**A survey of crystals of space group Pmm2 that contain sulfur for a prescribed Young's modulus**

The search covers 11 crystals of space group Pmm2 that contain sulfur, of which one with a Young's modulus of 46 GPa, to within 3 GPa, is required. Each candidate is calculated individually with MACE-MPA-0 in MACE. For each candidate, the mean nearest-neighbour distance has been determined in earlier calculations. These values are collected below.

| candidate | mean nearest-neighbour distance (Å) |
|---|---|
| ScCuSO | 2.117 |
| Zn4Te2SeS | 2.494 |
| ZrMoS2 | 2.531 |
| CsYSO | 2.495 |
| ZnCd3Te2SeS | 2.610 |
| CdHgSeS | 2.625 |
| YCuSO | 2.192 |
| Mg2CdHgTe3S | 2.691 |
| Cd4Te2SeS | 2.696 |
| CdCuSeS | 2.390 |
| Mg6Te2SeS3 | 2.572 |

The choice is guided by a trend in earlier results for crystals of space group Pmm2 that contain sulfur: those with a larger mean nearest-neighbour distance mostly show a lower Young's modulus.

For ZnCd3Te2SeS, the first candidate, the calculation yields 42 GPa.

The result lies below the target. A candidate with a smaller mean nearest-neighbour distance is therefore selected, namely Mg6Te2SeS3, at 2.572 Å, and its calculation yields 46 GPa.

This crystal is therefore the one sought, and the search ends.